**The density of HfZn2SnO6 (R3) as a function of biaxial strain in the (10-10) plane**

For HfZn2SnO6 (R3), the biaxial strain in the (10-10) plane is sought at which the density equals 7.445 g/cm³ within a tolerance of 0.010 g/cm³. The density is calculated with PBE using the unnamed plane-wave code. Calculations are available only at -1.6, -0.8, 0, +0.8 and +1.6 %.

A first calculation at -1.6 % yields 7.482 g/cm³. Stretching a crystal usually lowers its density, as is known. As the value so far is too high, the search continues with 0 %, which produces 7.335 g/cm³. With the target enclosed by the runs at -1.6 % and 0 %, the next calculation is placed between them, at -0.8 %. It yields 7.411 g/cm³. The results for -1.6 % and -0.8 %, two neighbouring settings, enclose the target of 7.445 g/cm³, and no setting between them is available. Neither result is within the tolerance. The closer one is -0.8 %, with 7.411 g/cm³, and a straight-line estimate reaches the target at about -1.18 %.

The runs described above are listed below in the order in which they were carried out.

```
strain (%)	density (g/cm³)
-1.6	7.482
0	7.335
-0.8	7.411
```